# Adjusting the lattice parameter a of BaS (rock salt) by varying the pressure

A search was made for the pressure at which the lattice parameter a of BaS (rock salt) equals 6.3916 Å to within 0.0040 Å, using PBE as implemented in Quantum ESPRESSO. Only the settings 0, 0.5, 1 and 1.5 GPa can be examined, as the runs are restricted to these values.

The search begins at 0 GPa, where the value is 6.4394 Å. Because pressure usually shortens the lattice parameters, a result that is too high points to the side of the range where 0.5 GPa lies, and the run at that setting gave 6.4145 Å. From the last two runs, a linear estimate puts the target at roughly 0.96 GPa. The closest setting that can be used is 1 GPa, where the value is 6.3908 Å. That result falls within the tolerance, which brought the search to an end.

The runs described above are listed in the following table in the order in which they were carried out.

```
pressure (GPa)   a (Å)
0               6.4394
0.5             6.4145
1               6.3908
```